Our goal is a crystal with a band gap of 1.763 eV, allowing 0.080 eV either way. There are 10 crystals that contain tin to choose from, and each calculation, done with PBE+D3 in GPAW, covers one of them. Before these calculations, the crystal structures had been relaxed with PBE. The candidates and their known mean atomic mass are as follows.

\begin{tabular}{lrr}
\hline
candidate & structure & mean atomic mass (u) \\
\hline
GeSn5C4 & I-4 & 71.42 \\
Si2GeSn3O12 & P1 & 37.61 \\
Sn3P4 & P6\_3/m & 68.58 \\
Ag3Sn & Pmmn & 110.58 \\
Rb2SnBr6 & Fm-3m & 85.45 \\
Si2GeSn3Se12 & P1 & 79.59 \\
Rb2SnBrCl5 & I4mm & 60.76 \\
Si3GeSn2N8 & Pm & 36.17 \\
SnO2 & Pbcn & 50.24 \\
GeSnSb4Te8 & P1 & 121.37 \\
\hline
\end{tabular}

Among crystals that contain tin, a higher mean atomic mass has mostly gone with a smaller band gap in earlier results, which tells us where to look.

Starting with SnO2, we get 0.752 eV. Being below the target, the result points to a lower mean atomic mass. For Si3GeSn2N8 (mean atomic mass 36.17 u), the calculation gave 1.807 eV. That matches the target of 1.763 eV, so the search ends with this crystal.